## A search among crystals that contain tantalum for a chosen volume per atom

This search aimed to find, among 12 crystals that contain tantalum, one whose volume per atom came within 0.2 Å³ of 16.5 Å³. Each candidate was calculated in turn with PBE using SIESTA. Each candidate's mean atomic mass was available in advance and is shown in the table below.

| candidate | mean atomic mass (u) |
|---|---|
| ZrTaCo4Si4 (C2/m) | 62 |
| KLiTa2O6 (R3) | 50 |
| Ti3Ta5C4 (P3m1) | 91 |
| HfTaSi4 (Pmma) | 79 |
| LaTaO4 (P-4m2) | 64 |
| Ta4S5O5 (P-1) | 69 |
| TiTaNb2Re4 (P2_1/m) | 145 |
| TiTaN (P3m1) | 81 |
| Ta4Ge3C (Pm) | 119 |
| TaNb3W4 (Cmmm) | 149 |
| TaNbW2 (Cmm2) | 160 |
| TaNb3P4 (C2) | 73 |

Among crystals that contain tantalum, earlier results had shown that a higher mean atomic mass was mostly accompanied by a larger volume per atom. I used this to choose the next candidate.

Starting with TiTaN, the volume per atom was found to be 13.0 Å³.

To bring the value up, the search moved to a higher mean atomic mass: Ta4Ge3C, with 119 u, gave 16.6 Å³.

The search therefore ended with this crystal, which came within the tolerance of the target.